Adjustment of share of Ti replaced by Hf to set the mean nearest-neighbour distance of Ti3VO8 (Cm)

The mean nearest-neighbour distance of Ti3VO8 (Cm) was to be brought to 1.9008 Å, within 0.0050 Å, by choice of the share of Ti replaced by Hf. The runs used PBE in VASP. Only the settings 0, 33.3, 66.7 and 100 % were available for the runs.

The search began at 100 %, which gave 1.9403 Å.

With the first run already at the end of the available settings and its result too high, only one side was left to search. The run at 66.7 % followed and gave 1.8996 Å.

This was close enough to 1.9008 Å, and the search was closed after two runs.

Interpolating between the runs gave about 67.7 % for exactly 1.9008 Å.